Using GPAW with PBE, we search for the biaxial strain in the (001) plane that brings the mean nearest-neighbour distance of FeNiSi2 (P2_1) to 2.285 Å within 0.003 Å. Calculations are available only at -4.5, -3, -1.5 and 0 %.

The first run, at -4.5 %, gives 2.262 Å.
Because stretching a crystal usually moves its atoms apart, a value that is too low points to -1.5 %. It gives 2.306 Å.
The last two results, joined by a straight line, meet the target near -2.9 %. At -3 %, the closest available setting, the value is 2.284 Å.
With this result within tolerance, the search for 2.285 Å ends.

The table below lists every run in chronological order.

| strain (%) | mean nearest-neighbour distance (Å) |
|---|---|
| -4.5 | 2.262 |
| -1.5 | 2.306 |
| -3 | 2.284 |